**The lattice parameter c of CoCuAg2 (Pmm2) as a function of pressure**

We look for the pressure at which the lattice parameter c of CoCuAg2 (Pmm2) reaches 4.6598 Å, within 0.0060 Å, using PBEsol in VASP. Only the settings 0, 3, 6, 9 and 12 GPa are available for runs.

The first run, at 0 GPa, gives 4.7260 Å. The value so far is too high. Since pressure usually shortens the lattice parameters, the next run uses 3 GPa, which gives 4.6903 Å. A straight line through the last two runs reaches the target at about 5.6 GPa. The nearest available setting is 6 GPa, which gives 4.6588 Å. Since this falls within the tolerance, no further run is needed.